**Search over biaxial strain in the (001) plane for a target volume per atom in Na12CuAgAu2O8 (Amm2)**

At which biaxial strain in the (001) plane does the volume per atom of Na12CuAgAu2O8 (Amm2) come to 17.58 Å³, within 0.05 Å³? PBE calculations in the unnamed plane-wave code were used to find out. Only the settings -3, -2, -1 and 0 % were available for runs.

The search started at 0 %, which gave 18.31 Å³. Because stretching a crystal usually gives it more volume, and because the value so far was too high, the search continued with -1 %. This run gave 18.03 Å³.

A linear estimate from the last two results put the target at about -2.6 %. The run was made at -3 %, the closest setting, and gave 17.48 Å³. Since the results at -3 % and -1 % bracketed the target, the next run was at -2 %, between them. This gave 17.75 Å³. Although 17.58 Å³ fell between the results for -3 % and -2 %, neither was within the tolerance, and these two settings were adjacent. The closest run was -3 %, which gave 17.48 Å³. By linear interpolation, the target corresponded to about -2.6 %.